Using UPET 0.3.1 with PET-OMAD-S, we locate the biaxial strain in the (001) plane at which GaInO3 (C2/m) reaches an in-plane stress of 4.1 GPa to within 0.4 GPa. The available settings are limited to -1.6, -0.8, +0.8 and +1.6 %.

Our starting point is -0.8 %, with a result of -2.3 GPa.

So far the result is too low. From physics, more stretching needs more tensile stress. This points to +1.6 %, and the run gives 4.1 GPa.

The result meets the target of 4.1 GPa within the tolerance, so the search stops after two runs.